Calculations with LDA in CP2K were used to find the biaxial strain in the (001) plane at which SiO2 (P1) has a minimum direct gap of 6.811 eV, within 0.010 eV. Structural relaxation was carried out earlier with a separate method, PBEsol. No setting other than -2, -1, 0, +1 and +2 % is accessible to the calculations.

The starting point was 0 %, which gave 6.889 eV. The result exceeded the target. A second run at -1 % was needed to see which way to move, and it gave 6.946 eV. A straight line through the last two runs reaches the target at about +1.4 %. The nearest available setting is +1 %, which gave 6.809 eV. This lies within the tolerance of the target value. No further runs are needed.